### Setting the volume per atom of SrSnO3 (Pnma) by varying the strain along [010] under uniaxial stress

We search for the strain along [010] under uniaxial stress at which the volume per atom of SrSnO3 (Pnma) equals 13.30 Å³ within 0.01 Å³, using rigid-ion Morse in LAMMPS. Runs can only be done at -1, 0, +1 and +2 %. Nothing in between is available.

At 0 %, the first calculation yields 13.36 Å³. The value so far is too high. Since stretching a crystal usually gives it more volume, the next run moves to -1 %, which gives 13.30 Å³. The target of 13.30 Å³ is met within the tolerance, and the search finishes after two runs.